Finding the strain along [001] under uniaxial stress that gives GeO2 (rutile) a wanted minimum direct gap

Here we search for the strain along [001] under uniaxial stress that gives GeO2 (rutile) a minimum direct gap of 4.24 eV, within 0.03 eV, using PBE0@PBE in GPAW. Before these calculations, the structures had been relaxed with a different method, PBEsol. Keep in mind that runs can be done at -3.6, -2.4, -1.2 and 0 % and nowhere in between.

We start at 0 % and get 4.18 eV. The first result, taken at an end of the range, was too low. That leaves settings on one side only, so we go on with -2.4 %, which yields 4.46 eV. The runs at -2.4 % and 0 % lie on either side of the target, so we go to -1.2 % between them and get 4.32 eV. No setting hits the target. The neighbours -1.2 % and 0 % give results on either side of 4.24 eV, but neither is within the tolerance. The closer one is 0 %, with 4.18 eV. A straight line between the two reaches 4.24 eV at about -0.5 %.